Among 15 crystals with the Heusler structure, one with a lattice parameter a of 6.125 Å, within 0.060 Å, was to be found. Candidates were calculated one at a time with optB88-vdW in VASP.

The mean atomic mass is already known for every candidate and is listed below:

| candidate | mean atomic mass (u) |
|---|---|
| TaW2Mo | 161.15 |
| Ca2AuAs | 88.01 |
| Ba2AuAs | 136.64 |
| LiAl2Pd | 41.83 |
| LiAl2Ir | 63.28 |
| AlGaRu2 | 74.71 |
| Al2CuRh | 55.10 |
| Mg2AuAs | 80.13 |
| Lu2TlAg | 165.55 |
| LiIr2Sn | 127.52 |
| Sr2AuAs | 111.78 |
| NiCu2Bi | 98.69 |
| TiNbRu2 | 85.73 |
| NiCu2Sn | 76.12 |
| Al2CoPt | 76.99 |

Earlier results for crystals with the Heusler structure show that those with a higher mean atomic mass mostly have a larger lattice parameter a, and this was used to guide the choice of candidates. The search was started with NiCu2Bi, which gave 6.320 Å. To bring the result down, Ca2AuAs was taken next, as its mean atomic mass of 88.01 u is lower. It gave 7.216 Å. Against the rule of thumb, Ca2AuAs took the result further from the target. Evidently the mean atomic mass is not the only thing that matters, and the search went on. To bring the result down, LiAl2Pd was taken next, as its mean atomic mass of 41.83 u is lower. It gave 6.103 Å. The tolerance is met, so this is the crystal that was being looked for.